# Finding the pressure for a target lattice parameter a in FePd2Pt (Heusler)

At which pressure does the lattice parameter a of FePd2Pt (Heusler) come to 6.1398 Å, within 0.0040 Å? This is answered with calculations in VASP, using r2SCAN. Runs can be carried out at 0, 2, 4, 6 and 8 GPa and at no other settings.

A first calculation at 0 GPa yields 6.1824 Å.

The last value was too high. It is known that pressure usually shortens the lattice parameters. We therefore try 4 GPa. With this setting the result is 6.1420 Å.

The result lies within the tolerance. The search took two runs in total.